One at a time, 15 crystals that contain magnesium are calculated with PBE in SIESTA 5.4.2 until one reaches an effective electron mass of 0.401 mₑ, within 0.030 mₑ.

Earlier calculations give the minimum direct gap of each candidate:

```
candidate             minimum direct gap (eV)
MgHgS2 (P-4m2)                            1.3
MgZnIn4O8 (F-43m)                         1.5
LaMg2TaO6 (C2/m)                          3.2
MgZn2CdO4 (P-42m)                         0.9
Mg3ZnHg2Te6 (P3m1)                        0.8
Mg2Cd2HgS5 (P3m1)                         0.9
Mg3CdSi2Ge2N8 (P1)                        2.6
MgZnSe2 (Cm)                              1.9
MgTi2ZnO6 (Cm)                            3.7
BaSrCaMgGe2O8 (P3m1)                      3.6
MgZn2In2O6 (R3m)                          1.0
MgCN2 (R-3m)                              4.7
Mg3ZnSi2Ge2N8 (P1)                        3.1
MgGeN2 (R-3m)                             2.4
LiMgAlF6 (P-31c)                          7.5
```

The choice draws on earlier results for crystals that contain magnesium: there, a larger minimum direct gap usually comes with a larger effective electron mass. First calculated is MgTi2ZnO6: 1.574 mₑ. Too high, so the search moves to a smaller minimum direct gap and takes Mg3ZnHg2Te6 (0.8 eV), which yields 0.090 mₑ. Drawing a straight line through the two latest points gives a minimum direct gap near 1.4 eV, so MgHgS2 (1.3 eV) is next. It gives 0.152 mₑ. A straight line through the last two results puts the target at a minimum direct gap of about 3.3 eV. Of the remaining candidates, LaMg2TaO6 comes nearest, at 3.2 eV, and gives 0.562 mₑ. This is too high, so the next candidate has a smaller minimum direct gap: MgGeN2, at 2.4 eV. It gives 0.377 mₑ. The search ends here. This crystal meets the target of 0.401 mₑ.